The aim is to find, among 11 zinc vacancies, one with a defect formation energy of 4.618 eV (tolerance 0.100 eV). Candidates are calculated one by one using SevenNet-l3i5 in SevenNet. Previous calculations supply the outward shift of the neighbours of each candidate, shown in the table that follows.

| candidate | crystal structure | defect | mean outward shift of neighbours (Å) |
|---|---|---|---|
| ZnO | zinc blende | Zn vacancy, cell of 31 atoms | 0.20 |
| Zn3Cd2SeS4 | R3m | Zn vacancy (next to 4 S), cell of 39 atoms | −0.02 |
| Cu2ZnSnS4 | I-4 | Zn vacancy, cell of 31 atoms | −0.09 |
| Mg3Zn2O5 | C2/m | Zn vacancy, cell of 29 atoms | 0.13 |
| CaZn2P2 | P-3m1 | Zn vacancy, cell of 29 atoms | 0.06 |
| Zn2Cd2TeS3 | Pmm2 | Zn vacancy (next to 2 S and 2 Te), cell of 31 atoms | −0.12 |
| Mg3ZnO4 | R-3m | Zn vacancy, cell of 31 atoms | 0.08 |
| MgZn2O3 | P3m1 | Zn vacancy (site 2 of 4), cell of 35 atoms | 0.38 |
| Zn5CdO6 | Pmm2 | Zn vacancy (site 2 of 3), cell of 23 atoms | 0.20 |
| MgZn3O4 | P3m1 | Zn vacancy (site 4 of 6), cell of 47 atoms | 0.38 |
| ZnHgSeS | R3m | Zn vacancy, cell of 27 atoms | 0.06 |

Earlier work on zinc vacancies suggests that their outward shifts of the neighbours and defect formation energies mostly rise together, a larger outward shift of the neighbours going with a higher defect formation energy. That guided the selection here.

Starting with the Zn vacancy in MgZn2O3, the calculated defect formation energy is 5.271 eV.

To bring the value down, a candidate with a smaller outward shift of the neighbours is needed. The Zn vacancy in ZnO, whose outward shift of the neighbours is 0.20 Å, gives 5.233 eV.

Too high. Moving to a smaller outward shift of the neighbours, the search takes the Zn vacancy in Mg3ZnO4, at 0.08 Å, which returns 4.625 eV.

The search ends with this crystal, whose result is within the tolerance.